Among 10 films with (100) faces, we want one whose ionisation energy is 5.859 eV, within 0.070 eV. The ionisation energy is calculated for each candidate in turn, with SCAN in VASP. Structural relaxation was done separately and earlier, with r2SCAN.

For each candidate, the band gap from earlier calculations is listed below.

```
candidate      crystal structure             film  band gap (eV)
GeSiC2(100)                P-4m2  4.7 Å, H-capped           3.05
In3SbAs2(100)              I-4m2            8.8 Å           0.76
Al2BAsP2(100)               Imm2            5.5 Å           0.41
Al5As3P2(100)              I-4m2            7.9 Å           1.52
LiGaO2(100)               Pna2_1            8.1 Å           2.35
YScN2(100)                P4/nmm           10.1 Å           0.86
Li2SO4(100)               P2_1/c            8.1 Å           6.64
ZrHfS4(100)                I-4m2            5.1 Å           1.61
B3P2N(100)                  Imm2            7.5 Å           1.20
B3Sb2As(100)                Imm2            3.6 Å           1.14
```

The choice is guided by earlier results for films with (100) faces, where a larger band gap usually came with a higher ionisation energy.

Starting with LiGaO2(100), we get an ionisation energy of 5.939 eV. Since the value is too high, we try ZrHfS4(100), which has a smaller band gap of 1.61 eV. Result: 6.535 eV. The result for ZrHfS4(100) moved away from the target, against the rule of thumb, so band gap is clearly not the whole story. We carry on. Since the value is too high, we try Al2BAsP2(100), which has a smaller band gap of 0.41 eV. Result: 5.589 eV. Linear estimate from the last two results: a band gap of about 0.75 eV. Among the candidates left, In3SbAs2(100) is closest (0.76 eV) and gives 4.807 eV. Against the rule of thumb, In3SbAs2(100) ends up further from the target. Band gap is only part of the picture, so the search goes on. We fell short, so the next pick has a larger band gap. That is B3P2N(100), with 1.20 eV, giving 5.841 eV. That matches the target of 5.859 eV, and the search ends with this crystal.